Which pressure gives LuYSi2O7 (C2) a mean nearest-neighbour distance of 1.7348 Å, within 0.0008 Å? This is determined with PBEsol in SIESTA. No settings other than 0, 1.5, 3, 4.5 and 6 GPa are available for runs.

Starting at 0 GPa gives 1.7445 Å. So far the result is too high, and because pressure usually brings the atoms closer together, the search moves to 3 GPa: 1.7363 Å. Going further, to 4.5 GPa, gives 1.7324 Å. No setting meets the tolerance. The target of 1.7348 Å lies between the results for the neighbouring settings 3 GPa and 4.5 GPa, but neither is close enough. The closer is 3 GPa, with 1.7363 Å. A straight line between the two reaches the target at about 3.6 GPa.